The task is to determine the share of Na replaced by Li at which the mean nearest-neighbour distance of Na3Ag2F5 (Immm) reaches 2.2901 Å, within 0.0100 Å. This is addressed by calculations with PBE in VASP. Only the following settings can be evaluated: 0, 33.3, 66.7 and 100 %.

A first calculation at 100 % yields 2.0824 Å. With the first run at the limit of the range giving too low a value, the remaining settings all lie on one side of it. Of these, 33.3 % is taken next. The result is 2.2842 Å. This is within the tolerance of the target, and the search ends.